We sought the biaxial strain in the (0001) plane at which the mean nearest-neighbour distance of In3AsP2 (P3m1) reaches 2.5906 Å, within 0.0009 Å, using GFN1-xTB calculations in tblite 0.8.0. Within this study, runs can be made at -1.5, -0.75, 0, +0.75 and +1.5 % and at no other setting.

The first run, at 0 %, gives 2.5866 Å.

At this stage the result was too low. It is known that stretching a crystal usually moves its atoms apart, so +0.75 % was chosen next, giving 2.5903 Å. The result agrees with the target of 2.5906 Å within the tolerance, so the search stopped here.